The aim is to find, among 10 crystals of space group P4_2/mmc, one with a maximum zone-centre phonon frequency without LO shift of 1401 cm⁻¹, to within 40 cm⁻¹. Candidates are calculated one after another with PBE, using VASP 6.6.1.

The table below collects the mean nearest-neighbour distance for every candidate, as found in earlier calculations.

| candidate | mean nearest-neighbour distance (Å) |
|---|---|
| LiPbN | 2.155 |
| PdO | 2.052 |
| TiH | 1.869 |
| PtS | 2.334 |
| PdS | 2.344 |
| CuS | 2.305 |
| CuO | 1.960 |
| NiCu2O3 | 1.928 |
| NiS | 2.203 |
| ZrH | 2.046 |

For crystals of space group P4_2/mmc, earlier results suggest that mean nearest-neighbour distance and maximum zone-centre phonon frequency without LO shift move in opposite directions: a larger mean nearest-neighbour distance usually means a lower maximum zone-centre phonon frequency without LO shift. This is how the candidates are chosen.

First calculated: PtS, giving 455 cm⁻¹. The result is too low. We move to a crystal with a smaller mean nearest-neighbour distance, NiCu2O3 (1.928 Å), which gives 580 cm⁻¹. Since the value lies below the target, we take TiH, whose mean nearest-neighbour distance is smaller at 1.869 Å. Its result is 1419 cm⁻¹. Since this lies within the tolerance, the search ends with this crystal.